This search looked for the pressure that gave SrFe2As2 (I4/mmm) a lattice parameter c of 10.3273 Å, within 0.0600 Å. The lattice parameter c was calculated with SCAN, using VASP. Because runs were possible at 0, 2.5, 5 and 10 GPa only, the search was restricted to this set of settings.

I started at 0 GPa, which gave 11.4992 Å. At this point the value was too high. From physics, pressure usually shortens the lattice parameters. Following this, 2.5 GPa was run next and gave 11.2361 Å. From a straight line through the two most recent runs, the target lay at about 11.1 GPa. The next run was made at 10 GPa, the nearest available setting, and gave 10.3068 Å. This was within the tolerance of the target, so the search ended.

The table below gives every run that was made, in the order in which it was done.

```
pressure (GPa)    c (Å)
0               11.4992
2.5             11.2361
10              10.3068
```